## Screening of crystals that contain gallium for a target minimum direct gap

The question addressed was which of 10 crystals that contain gallium attains a minimum direct gap of 0.66 eV, within 0.10 eV. The minimum direct gap was calculated successively for single candidates, using PBE with CP2K 2026.2. The calculations were based on structures relaxed in advance with r2SCAN. The mean atomic mass, already known for each candidate, is listed in the following table.

```
candidate,structure,mean atomic mass (u)
YScGaN3,Pm,41
GaIn4P5,R3m,68
Al3Ga3Sb4As2,Cm,77
GaB2PN2,P3m1,25
GaInO3,P6_3/mmc,47
YGaIn2N4,Cm,56
AlGaBN3,P3m1,25
Ga2InBN4,P3m1,40
Sc2GaN3,Cmc2_1,34
Sc3Al2GaN6,Cm,29
```

For crystals that contain gallium, it was found earlier that the minimum direct gap is mostly smaller where the mean atomic mass is higher. This trend is used in selecting candidates. Ga2InBN4 was calculated first, yielding a minimum direct gap of 0.90 eV. Since the last result was too high, a candidate with a higher mean atomic mass was taken. For GaInO3 (47 u), 1.79 eV was obtained. Against expectation, the value for GaInO3 lies further from the target. Evidently the mean atomic mass does not determine the outcome alone. The search was continued. A result above the target was obtained, so Al3Ga3Sb4As2 was selected, having a higher mean atomic mass of 77 u. The calculation gave 0.43 eV. A linear estimate from the last two results indicated a mean atomic mass of about 72 u. The nearest remaining candidate, GaIn4P5 (68 u), yielded 0.47 eV. Since the last result was too low, a candidate with a lower mean atomic mass was taken. For YGaIn2N4 (56 u), 0.63 eV was obtained. The target of 0.66 eV is thus met within the tolerance, and the search is concluded after five runs.